My aim is a crystal among 12 crystals of space group P4/mmm with an elastic constant C13 of 91.20 GPa, give or take 3.00 GPa. I run rigid-ion Morse calculations in LAMMPS for one candidate after another.

Before choosing, I collected the mean nearest-neighbour distance of each candidate from earlier calculations, as shown in the following table.

```
candidate   mean nearest-neighbour distance (Å)
BaFe2SnO6                                2.0854
Sr2TiSnO6                                2.1369
Ba2ZrSnO6                                2.2415
Ba2TiSnO6                                2.1731
Mg3ZnO4                                  2.0994
BaSrTi2O6                                2.1435
Ba3ZrSn2O9                               2.2382
Ca2TiSnO6                                2.0975
BaSrGe2O6                                2.0831
Sr2ZrSnO6                                2.2140
Ba3TiSn2O9                               2.1911
BaCaGe2O6                                2.0527
```

Earlier results for crystals of space group P4/mmm indicate that the elastic constant C13 tends to be lower when the mean nearest-neighbour distance is larger, so I chose candidates with this in mind.

The first candidate is BaFe2SnO6, with an elastic constant C13 of 95.49 GPa. The value is above the target. I therefore chose Mg3ZnO4, with its larger mean nearest-neighbour distance of 2.0994 Å, and got 109.37 GPa. The rule of thumb failed for Mg3ZnO4, whose result moved away from the target. The mean nearest-neighbour distance alone does not settle it, so the search continues. Since the result is too high, I moved to Sr2TiSnO6, whose mean nearest-neighbour distance is larger at 2.1369 Å. The result is 105.30 GPa. Above target, so the next candidate is Ba2TiSnO6, with a larger mean nearest-neighbour distance of 2.1731 Å. It gives 112.50 GPa. Against the rule of thumb, Ba2TiSnO6 took the result further from the target. The mean nearest-neighbour distance is clearly not the only factor, and the search goes on. Since the result is too high, I moved to Ba3ZrSn2O9, whose mean nearest-neighbour distance is larger at 2.2382 Å. The result is 92.73 GPa. This crystal meets the target of 91.20 GPa, and I stopped the search here.